The question considered here is which biaxial strain in the (010) plane gives MnFe3 (Pmm2) an in-plane stress of -5.3 GPa, to within 0.8 GPa. It is answered with PET-OMat-S calculations carried out in UPET. The set of settings at which calculations were possible is limited to -1.6, -0.8, +0.8 and +1.6 %.

At -1.6 %, the initial run yields -10.1 GPa. The value obtained so far is too low. Since more stretching needs more tensile stress, the next run uses -0.8 %, which gives -5.0 GPa. The result is therefore within the tolerance, and the search concludes.